Protocol: finding a chosen effective electron mass within a set of crystals that contain boron

Out of 15 crystals that contain boron we seek one whose effective electron mass is 1.63 mₑ to within 0.06 mₑ, computing the effective electron mass for one candidate at a time with LDA in SIESTA. All calculations start from structures that were relaxed earlier with r2SCAN. The minimum direct gap of each candidate is known from earlier calculations and is listed in the table below.

```
candidate         minimum direct gap (eV)
B2O3 (P3_121)                        6.43
SrAl2B2O7 (R32)                      4.60
Al3In2BN6 (Cm)                       1.74
BaAl2B2O7 (R32)                      4.65
ScAl3B4N8 (Pm)                       2.31
Sc2AlBN4 (Pm)                        1.97
Si2BP (I-42d)                        0.30
Al2B3P2N3 (Cm)                       1.53
Y2In3BN6 (Cm)                        0.86
Sc3In4BN8 (P3m1)                     0.56
Sc2Al3BN6 (Cm)                       2.96
AlIn2BN4 (Pm)                        1.10
AlGa2BN4 (Pm)                        3.11
AlBN2 (Pca2_1)                       4.47
Al2PbB2O7 (R32)                      4.41
```

Among crystals that contain boron, a larger minimum direct gap has mostly gone together with a larger effective electron mass in earlier results. The search uses this as a guide.

The first candidate is Si2BP, with an effective electron mass of 0.31 mₑ.

The value is too low. We move to a larger minimum direct gap and take BaAl2B2O7 (4.65 eV), which gives 0.54 mₑ.

The value is too low, so the search turns to a larger minimum direct gap: B2O3, at 6.43 eV, gives 1.64 mₑ.

That is within the tolerance, so this is the crystal the search was meant to find.